The question addressed here is which biaxial strain in the (111) plane yields a volume per atom of 12.73 Å³ for BaTiO3 (cubic perovskite), within 0.05 Å³. It is answered by rigid-ion Morse calculations in LAMMPS. The set of settings for which runs are possible is limited to -1.2, 0, +1.2 and +2.4 %.

The initial run is performed at +2.4 % and gives 13.31 Å³.

The last value was found to be too high. This points to the side of +1.2 %, because stretching a crystal usually gives it more volume, and a value of 13.06 Å³ was obtained with that setting.

The last two runs define a straight line that meets the target near -0.4 %. The closest setting that can be used is 0 %, which gives 12.82 Å³.

Although the last step was in the correct direction, it was too small. A run at -1.2 %, further along, yields 12.59 Å³.

The results for -1.2 % and 0 %, two adjacent settings, lie on either side of 12.73 Å³, and both lie outside the tolerance. 0 % gives the closest value, 12.82 Å³. A linear estimate between the two results places the target at about -0.5 %.